The aim is to find the pressure at which the density of La2AlAs3 (P-6m2) reaches 5.90 g/cm³ within 0.01 g/cm³. Each run uses PBEsol in GPAW. Only the settings 0, 0.5, 1, 1.5 and 2 GPa are available for calculation.

Starting at 0.5 GPa, the result is 5.81 g/cm³. The search has so far given a value that is too low. We used the fact that pressure raises the density to choose the next setting. That setting is 1.5 GPa. The result is 5.89 g/cm³. The deviation from 5.90 g/cm³ is within the tolerance. In total, the search took two runs.